Searching among crystals that contain sulfur for a chosen band gap

We search 9 crystals that contain sulfur for one with a band gap of 6.15 eV, give or take 0.08 eV, running PBE+D3(BJ) in ABINIT for one candidate at a time. The structures come from an earlier relaxation with PBE, a different method from the one used here. The mean atomic mass is already known for every candidate:

\begin{tabular}{lr}
\hline
candidate & mean atomic mass (u) \\
\hline
Cd2SeS (P3m1) & 84.0 \\
Mg2SeS (P3m1) & 39.9 \\
Zn2SeS (P3m1) & 60.4 \\
MgZn2S3 (P3m1) & 41.9 \\
ZnS (P6\_3mc) & 48.7 \\
Zn2TeS (P3m1) & 72.6 \\
BeSO4 (F-43m) & 17.5 \\
Cd4HgS5 (I-4m2) & 81.1 \\
HgSO4 (F-43m) & 49.4 \\
\hline
\end{tabular}

Among crystals that contain sulfur, a higher mean atomic mass mostly goes with a smaller band gap, according to earlier results. The search uses this to pick candidates.

1. We start with Zn2SeS and get 1.32 eV.
2. That is too low, so we move to a crystal with a lower mean atomic mass: BeSO4, at 17.5 u. It gives 6.12 eV.

That settles it. This crystal is the one sought, found after two runs.